For 14 crystals of space group P-1, PET-OMAD-S calculations in UPET determine the shear modulus one crystal at a time until one matches 77.44 GPa within 6.00 GPa.

The table below shows the formation energy of each candidate, as found in earlier calculations.

| candidate | formation energy (eV/atom) |
|---|---|
| Hf4ZnAl4Ga2Ag | −0.421 |
| HfTa2Nb2C5 | −0.756 |
| ReSb4 | 0.183 |
| RhSb2Se8 | −0.154 |
| La3SiI5 | −1.302 |
| Tl2SnSe3 | −0.340 |
| Hf4ZnAl2Ga4Ag | −0.411 |
| WSnTe2Se2 | −0.131 |
| Sc2Al3GaN6 | −1.312 |
| Si4GeC | 0.097 |
| In2AuSb2 | −0.052 |
| VW2MoSi8 | −0.513 |
| ZrHfSi4 | −0.714 |
| YSc4Al4InN10 | −1.438 |

Earlier results for crystals of space group P-1 show that those with a higher formation energy mostly have a lower shear modulus. This guides the choice among the candidates.

ReSb4 comes first and gives a shear modulus of 36.06 GPa.

The result falls short of the target. We pick RhSb2Se8, with a lower formation energy of −0.154 eV/atom, and obtain 20.24 GPa.

With RhSb2Se8, the value moves away from the target, which shows that the formation energy is not the only factor at work. To raise the value, the next candidate is ZrHfSi4, with a lower formation energy of −0.714 eV/atom. It gives 92.77 GPa.

A straight line through the last two results puts the target at a formation energy of about −0.596 eV/atom. Among the remaining candidates, VW2MoSi8 comes nearest (−0.513 eV/atom), and it gives 159.32 GPa.

Against the rule of thumb, VW2MoSi8 lands further from the target. The formation energy alone does not decide the outcome. Since the value is too high, we move to a higher formation energy and calculate Tl2SnSe3 (−0.340 eV/atom), which yields 5.44 GPa.

From a straight line through the last two points, the target lies at a formation energy near −0.421 eV/atom. The nearest remaining crystal, Hf4ZnAl4Ga2Ag at −0.421 eV/atom, returns 77.84 GPa.

With this result inside the tolerance, the search is complete.